**Selecting one of the crystals of four elements by its transverse speed of sound**

Which of 9 crystals of four elements has a transverse speed of sound of 1.9 km/s, within 0.1 km/s? The transverse speed of sound is calculated for one candidate at a time, with PET-OMat-S in UPET. The mean atomic mass is already available for each candidate. It is shown in the table.

| candidate | structure | mean atomic mass (u) |
|---|---|---|
| Pb4TeSeS2 | Cmmm | 137.44 |
| Ti4Al3CoCu8 | P4/mmm | 52.48 |
| ZnCd2Hg2S5 | Imm2 | 85.17 |
| ZnAu2GeTe4 | I-4 | 130.29 |
| Al3GaIn2N6 | Cm | 38.70 |
| Co4NiCu5Pt2 | Pmm2 | 83.53 |
| Sc3AlIn2N6 | Cm | 39.63 |
| ScGaCu2Se4 | I-4 | 69.71 |
| ScGaB2O6 | R-3 | 23.23 |

The search was guided by earlier results for crystals of four elements. In these, the transverse speed of sound is mostly lower where the mean atomic mass is higher. The search starts with Al3GaIn2N6. The result is 4.2 km/s. This lies above the target. A higher mean atomic mass is needed. ZnAu2GeTe4 has 130.29 u and gives 1.6 km/s. The value is too low. The search moves to a lower mean atomic mass. ZnCd2Hg2S5, with 85.17 u, gives 1.8 km/s. The crystal meets the condition. The search took three runs.